Strain along [010] under uniaxial stress needed for a chosen uniaxial stress in NbW (Cmmm)

This entry tracks a search for the strain along [010] under uniaxial stress that brings the uniaxial stress of NbW (Cmmm) to 1.787 GPa, within 0.200 GPa, using r2SCAN calculations in the unnamed plane-wave code. Calculations are available only at the following settings: -1.5, -0.75, +0.75 and +1.5 %.

A first calculation at +0.75 % yields 0.861 GPa.

The value so far is too low. Since more stretching needs more tensile stress, the next setting to try is +1.5 %, which gives 1.784 GPa.

The search is finished: the result lies within the tolerance, reached in two runs.